**Among crystals of space group P3m1 that contain sulfur: finding a crystal with a given band gap**

The task was to find a crystal with a band gap of 1.47 eV, within 0.06 eV, among 12 crystals of space group P3m1 that contain sulfur. Calculations used PW91 in FLEUR MaX-R8.1, one crystal after another. A prior relaxation with PBE supplied the crystal structures.

Each candidate came with a known mean atomic mass, shown below.

| candidate | mean atomic mass (u) |
|---|---|
| MgCd2SeS2 | 65 |
| Cd3HgSeS3 | 89 |
| ZnS | 49 |
| Zn3CdS4 | 55 |
| CdPbSeS | 108 |
| CdHgSeS | 106 |
| Zn3HgS4 | 66 |
| ZnSn2S3 | 66 |
| ZnHg2SeS2 | 102 |
| ZnPb2S3 | 96 |
| Cd2HgSeS2 | 95 |
| BeCd2SeS2 | 63 |

For crystals of space group P3m1 that contain sulfur, earlier data linked mean atomic mass and band gap. A higher mean atomic mass mostly came with a smaller band gap. That guided which candidate we tried. The search began with MgCd2SeS2, which gave 1.37 eV. That was too low. So a crystal with a lower mean atomic mass came next: BeCd2SeS2, with 63 u. It gave 1.46 eV. That result lay within the tolerance. This was the crystal looked for, found after two runs.